The task is to find, among 11 films with (111) faces, one with an ionisation energy of 7.2 eV within 0.1 eV. The ionisation energy is calculated with PBE in VASP, candidate by candidate. The table lists the band gap of each candidate as obtained in earlier calculations.

| candidate | crystal structure | film | band gap (eV) |
|---|---|---|---|
| SrH2(111) | fluorite | 10.2 Å | 1.663 |
| Cs2SnI6(111) | Fm-3m | 20.9 Å | 0.408 |
| K2PtCl6(111) | Fm-3m | 5.8 Å | 2.130 |
| Mg3P2(111) | Pn-3m | 3.5 Å | 1.167 |
| Li2O(111) | antifluorite | 8.0 Å | 2.925 |
| Mg2Ge(111) | antifluorite | 11.1 Å | 0.523 |
| PbF2(111) | fluorite | 3.5 Å | 3.569 |
| Ag2O(111) | Pn-3m | 11.1 Å | 0.356 |
| Rb2SnBr6(111) | Fm-3m | 19.1 Å | 1.447 |
| Cs2TeCl6(111) | Fm-3m | 12.5 Å | 2.826 |
| BaF2(111) | fluorite | 18.0 Å | 6.096 |

Earlier results show that for films with (111) faces the band gap and the ionisation energy mostly rise together: a larger band gap, a higher ionisation energy. The choice follows this rule.

PbF2(111) comes first and gives 6.8 eV.

The result is below the target, so the next candidate has a larger band gap. BaF2(111), at 6.096 eV, gives 7.2 eV.

This is the crystal that was looked for, and the search ends.